At which biaxial strain in the plane normal to [001] does the volume per atom of HgTe (zinc blende) come to 34.58 Å³, within 0.04 Å³? To answer this, PBEsol calculations are run in the unnamed plane-wave code at several settings. The set of settings for which runs can be carried out is fixed to -3, -2, -1.5, -1, -0.5, 0, +0.5, +2, +2.5 and +3 %.

Starting at 0 %, the calculation returns 34.48 Å³. So far the value is too low. It is known that stretching a crystal usually gives it more volume, and this points to +0.5 % as the next setting. The run there returns 34.58 Å³. The search is complete after two runs, because this value is within the tolerance.